Looking for the right elastic constant C33 among crystals that contain aluminium

Goal: find, among 13 crystals that contain aluminium, a crystal with an elastic constant C33 of 92 GPa, within 10 GPa. We run PET-OMat-S in UPET 0.3.1 on one candidate at a time. For each candidate, the volume per atom is already known from earlier calculations, as shown in the table.

| candidate | structure | volume per atom (Å³) |
|---|---|---|
| Zr3Al2W3C4 | P-3m1 | 13.96 |
| Mn4AlInC2 | P-6m2 | 11.84 |
| Al2Co5Pt | R-3m | 12.11 |
| Al4CoPt3 | R3 | 14.21 |
| Al3NiRhRu | P4mm | 13.06 |
| Al2CoCu | I4/mmm | 12.39 |
| NbAl5 | P6_322 | 16.31 |
| TaAlSiC | R3m | 13.41 |
| LiAl2AgTe4 | I-4 | 30.99 |
| Al2CuRh | P4mm | 14.00 |
| La3ScAl2O9 | P4/mmm | 11.91 |
| Sc7AlN8 | R-3m | 11.15 |
| MnAlRu6 | P4/mmm | 13.62 |

So to pick the next candidate, we lean on what earlier results show for crystals that contain aluminium: those with a larger volume per atom mostly have a lower elastic constant C33.

Our first calculation is for Zr3Al2W3C4, and it gives 298 GPa.

Since the result is above the target, we pick LiAl2AgTe4 with its larger volume per atom of 30.99 Å³. That gives 44 GPa.

This is too low. A crystal with a smaller volume per atom is next. This is NbAl5, with a volume per atom of 16.31 Å³. It gives 210 GPa.

If you put the results so far next to the rule that guided the search, the window for volume per atom is 16.31 Å³ to 30.99 Å³. That's where the crystal we're after should be. The trouble is that none of the remaining candidates lands there. Our nearest result is for LiAl2AgTe4: 44 GPa.